Task: set the pressure so that the volume per atom of Cs2SnCl6 (Fm-3m) is 30.0 Å³, within 0.1 Å³. Method: SCAN. Program: VASP. Only the settings 0, 0.5, 1 and 2 GPa can be computed.

At 0 GPa, the first run gives 31.0 Å³. The value is too high. We know that pressure lowers the volume per atom. So we move to 1 GPa. The result is 29.4 Å³. A linear estimate from the last two runs gives about 0.62 GPa. The run is made at 0.5 GPa, the nearest setting. Result: 30.1 Å³. This is close enough. The search stops.